Using VASP with PBEsol, we search for the pressure that gives YZn (CsCl type) a Poisson's ratio of 0.2835, accepting any result within 0.0006 of this value. Only the settings 0, 0.5, 1 and 2 GPa are admissible in the runs, which means that the search proceeds over these values alone.

We begin at 0.5 GPa, where the calculation yields 0.2805. The first value is below the target, and to learn which direction to take, we perform a second run at 0 GPa, where the result is 0.2774. A linear estimate based on the two latest runs puts the target near 0.98 GPa. Running at 1 GPa, the nearest available setting, we obtain 0.2835. The target of 0.2835 is thus met within the tolerance, which concludes the search.